Finding the pressure at which HfAlWC (P-6m2) reaches a wanted volume per atom

At which pressure does the volume per atom of HfAlWC (P-6m2) reach 14.622 Å³, within 0.030 Å³? We answer this with PET-OMat-S calculations in UPET. Runs can be performed at 0, 2, 4 and 8 GPa, but not at any intermediate setting.

Starting at 0 GPa, we obtain 14.780 Å³. The result so far is too high. Since pressure lowers the volume per atom, we move to 4 GPa, which gives 14.460 Å³. Fitting a straight line to the last two runs gives about 2.0 GPa. Running at 2 GPa, the nearest setting, yields 14.615 Å³. This lies within the tolerance, which completes the search.